For Ga4Se3S (P3m1), the task is to find the biaxial strain in the (0001) plane at which the volume per atom comes to 22.84 Å³, give or take 0.06 Å³. The runs were done with PBE+D3(BJ) in VASP 6.6.1. Since the calculations can only be done at -3.6, -2.4, -1.2 and 0 %, the question really comes down to which of these settings gets closest.

At 0 %, the starting point, the result is 23.67 Å³. The current result is too high, and stretching a crystal usually gives it more volume. Putting those two together, the next setting to try was −1.2 %. It gave 23.27 Å³. If the value changed linearly, the target would be reached near −2.5 %. So the next run is at −2.4 %, the nearest setting available, giving 22.87 Å³. That is close enough to 22.84 Å³, so no further runs were needed.